We look for the biaxial strain in the (0001) plane at which InAs (wurtzite) has a density of 5.710 g/cm³. A result within 0.020 g/cm³ of this counts as a match. All runs use GFN1-xTB in tblite. It helps to know from the start that runs are possible only at -4.5, -3, -1.5 and 0 % and at no setting in between.

Our first calculation is at 0 %, and the result is 5.603 g/cm³. Let us use what we know from physics. The current value is too low, and stretching a crystal usually lowers its density. That points us toward -3 %, and the calculation gives 5.805 g/cm³. If we draw a straight line through the last two results, it meets the target at roughly -1.6 %. We take the closest available setting, -1.5 %, and get 5.702 g/cm³. So the answer is -1.5 %, where the value is 5.702 g/cm³. We reached the target of 5.710 g/cm³ in three runs.